Using the unnamed code with PBEsol, we look for the thickness of a film with (100) faces at which the net spin moment per atom of FeNi (C2/m) comes to 1.632 μB, to within 0.005 μB. Sampling is restricted to 4.1, 8.1, 12.2 and 16.2 Å, with nothing in between.

First run: 8.1 Å, giving 1.660 μB. That is too high, and one run does not show which way to go, so a second run follows at 4.1 Å. It gives 1.766 μB. The last step led away from the target. Reversing to 16.2 Å gives 1.622 μB. With the target between the values at 8.1 Å and 16.2 Å, the next run at 12.2 Å gives 1.634 μB. The target of 1.632 μB is met within the tolerance, and the search is complete after four runs.